At which share of S replaced by Se does the lattice parameter c of MgHgS2 (R3m) reach 19.922 Å, within 0.050 Å? This is answered here by calculations with AM05 in SIESTA. For reference, the available settings are 0, 16.7, 83.3 and 100 %, and no others.

Starting at 0 %, the calculation gives 19.815 Å. Since the first run already used the outermost setting and fell short, only one side of the range is left to try. With 83.3 %, the value comes out at 20.554 Å. The last two points define a straight line that meets the target at about 12 %. At 16.7 %, the closest available setting, the value is 19.947 Å. This falls within the tolerance, so the search is complete.